### Searching among crystals of space group P4/mmm that contain platinum for a given net spin moment per atom

The goal is a crystal with a net spin moment per atom of 0.299 μB, within 0.070 μB, from among 12 crystals of space group P4/mmm that contain platinum. Each candidate is computed separately using PBE in VASP. The crystal structures were relaxed beforehand with PBEsol. The density of states near the Fermi level of each candidate is known from earlier calculations and is listed below.

| candidate | DOS within 0.2 eV of the Fermi level (states/eV per atom) |
|---|---|
| CoPt | 1.08 |
| AlNi6Pt | 1.40 |
| FeCo6Pt | 1.15 |
| Ni5Pd2Pt | 1.56 |
| Fe5CoNiPt | 0.97 |
| Fe4Co3Pt | 0.72 |
| CoNi6Pt | 1.44 |
| Cu2PtRh | 1.26 |
| Mn2Ni5Pt | 0.94 |
| Co2Ni5Pt | 1.44 |
| Fe2Ni5Pt | 0.80 |
| FePt | 0.63 |

Among crystals of space group P4/mmm that contain platinum, a higher density of states near the Fermi level has mostly gone with a smaller net spin moment per atom in earlier results. The choice of candidates follows this.

FePt is calculated first and gives a net spin moment per atom of 1.602 μB. To bring the value down, a candidate with a higher density of states near the Fermi level is taken: Cu2PtRh, at 1.26 states/eV per atom. The result is 0.288 μB. The result matches the target of 0.299 μB within the tolerance. This crystal is the one looked for.